# Searching crystals of two elements for a given Young's modulus

The question is which of 13 crystals of two elements reaches a Young's modulus of 218.1 GPa, give or take 8.0 GPa. Each candidate gets its own PET-OMat-S calculation in UPET 0.3.1. For each candidate, the volume per atom is already known from earlier calculations, as shown in the table.

```json
[
  {"candidate": "Si3Sb4", "structure": "P31c", "volume per atom (Å³)": 30.199},
  {"candidate": "AuPt3", "structure": "Cu3Au type", "volume per atom (Å³)": 16.132},
  {"candidate": "LaS", "structure": "rock salt", "volume per atom (Å³)": 25.393},
  {"candidate": "Ru5Mo3", "structure": "Pmm2", "volume per atom (Å³)": 14.504},
  {"candidate": "CoRh", "structure": "P2/m", "volume per atom (Å³)": 12.618},
  {"candidate": "CdSe", "structure": "rock salt", "volume per atom (Å³)": 23.744},
  {"candidate": "RhSi", "structure": "P2_13", "volume per atom (Å³)": 13.121},
  {"candidate": "Al7Ag", "structure": "Fm-3m", "volume per atom (Å³)": 16.624},
  {"candidate": "Li3Au5", "structure": "P3m1", "volume per atom (Å³)": 17.057},
  {"candidate": "CeO2", "structure": "fluorite", "volume per atom (Å³)": 13.588},
  {"candidate": "LiAu2", "structure": "CdI2 type", "volume per atom (Å³)": 16.494},
  {"candidate": "InBi", "structure": "NiAs type", "volume per atom (Å³)": 32.026},
  {"candidate": "Si9C", "structure": "R3m", "volume per atom (Å³)": 18.368}
]
```

Here's a helpful pattern: among crystals of two elements, the volume per atom and the Young's modulus tend to move in opposite directions. A larger volume per atom mostly means a lower Young's modulus.

1. Starting with CdSe, the result is 77.6 GPa.
2. Too low. Next is CeO2, whose volume per atom is smaller at 13.588 Å³, and it gives 187.3 GPa.
3. This is too low. A crystal with a smaller volume per atom is next. This is CoRh, with a volume per atom of 12.618 Å³. It gives 222.3 GPa.

That matches the target of 218.1 GPa within the tolerance, so this crystal is the one we wanted.